Matching a desired Young's modulus within a set of crystals of space group Fmm2

We look for a crystal among 10 crystals of space group Fmm2 whose Young's modulus is 56.0 GPa, to within 3.0 GPa. Each candidate is calculated in turn with PBE, using the unnamed plane-wave code. Previous calculations have established the formation energy of each candidate. These values are collected here.

| candidate | formation energy (eV/atom) |
|---|---|
| Al2Ga2As3P | -0.44 |
| Si4Ge3Sn | 0.06 |
| Al2Ga2SbAs3 | -0.34 |
| Na3SbSe2S2 | -0.75 |
| Si4GeSn3 | 0.13 |
| Zn3CdTe2Se2 | -0.55 |
| Ga3InSb2As2 | -0.20 |
| K3PSe2S2 | -0.93 |
| Mg6BiSbAs2 | -0.41 |
| Li3PSe2S2 | -0.83 |

Since earlier results for crystals of space group Fmm2 show that a higher formation energy mostly goes with a higher Young's modulus, the formation energy serves as a guide in this search.

1. Starting with Al2Ga2As3P, we obtain a Young's modulus of 105.0 GPa.
2. That is above the target, so we choose K3PSe2S2, whose formation energy of -0.93 eV/atom is lower. It gives 19.1 GPa.
3. Following a straight line through the last two results, the target should lie near a formation energy of -0.72 eV/atom. The closest remaining candidate, Na3SbSe2S2 at -0.75 eV/atom, gives 20.8 GPa.
4. This is too low, so a crystal with a higher formation energy is next: Zn3CdTe2Se2, whose formation energy is -0.55 eV/atom. It gives 54.9 GPa.

This crystal therefore meets the requirement, which completes the search.